The question addressed here was at which pressure the band gap of La2HfPbO6 (R-3) would equal 3.46 eV to within 0.02 eV. It was answered with HSE06@PBE calculations in GPAW. These calculations were performed on structures previously relaxed with r2SCAN. The grid of settings comprised 0, 1.5, 3 and 6 GPa only.

Starting at 0 GPa, we obtained 3.57 eV.

The starting run was made at the end of the available range, and its value was too high. Only settings on one side were left, and 3 GPa was tried next. It gave 3.33 eV.

From the last two points, a linear estimate put the target at roughly 1.4 GPa. The closest setting, 1.5 GPa, was used next and gave 3.45 eV.

The value was within the tolerance, and the search was complete after three runs.